Share of Be replaced by Mg as a route to a target density in BeO (wurtzite)

This search looks for the share of Be replaced by Mg at which the density of BeO (wurtzite) equals 2.776 g/cm³, to within 0.005 g/cm³. All runs are done with MACE-MPA-0 in MACE. Only 0, 25, 50, 75 and 100 % are possible as settings for the runs.

A first run at 0 % gives 2.937 g/cm³. The result of the first run, taken at an end of the available settings, is too high. This leaves the settings on one side only. With 50 %, the calculation gives 2.850 g/cm³. A straight line through the last two runs reaches the target at about 93 %. The nearest available setting is 100 %, which gives 2.763 g/cm³. The results at 50 % and 100 % bracket the target. The next run is at 75 %, in between, and gives 2.776 g/cm³. That lies within the tolerance around the target of 2.776 g/cm³. The search stops here.